# Tuning CdCO3 (R-3c) to a target volume per atom by way of the pressure

The question is at which pressure the volume per atom of CdCO3 (R-3c) comes to 11.115 Å³, within 0.060 Å³. It is settled by PET-OMAD-S calculations run in UPET. We can run at 0, 3, 6 and 12 GPa, nothing in between.

The first run, at 6 GPa, gives 10.793 Å³. Pressure lowers the volume per atom. With the current value too low, that points to 3 GPa, which gives 11.091 Å³. With 11.091 Å³ at 3 GPa, the search ends after two runs.